Task: find the biaxial strain in the (0001) plane at which the maximum zone-centre phonon frequency without LO shift of SiGe (wurtzite) reaches 425.60 cm⁻¹, within 0.90 cm⁻¹. Each trial is a PBEsol calculation in GPAW 26.7.0. For this exercise, the available settings are limited to -2.4, -1.6, -0.8 and 0 %.

The search begins at 0 %, which gives 407.37 cm⁻¹. Since the starting setting was an extreme one and its result came out too low, the search can only move in one direction. Trying −1.6 % gives 419.93 cm⁻¹. A straight line through the last two runs reaches the target at about −2.32 %. The nearest available setting is −2.4 %, which gives 426.02 cm⁻¹. The target of 425.60 cm⁻¹ is now met within the tolerance, and the search is complete.

The table below lists every run described above, in the order in which they were made.

| strain (%) | max. phonon at Γ, no LO shift (cm⁻¹) |
|---|---|
| 0 | 407.37 |
| −1.6 | 419.93 |
| −2.4 | 426.02 |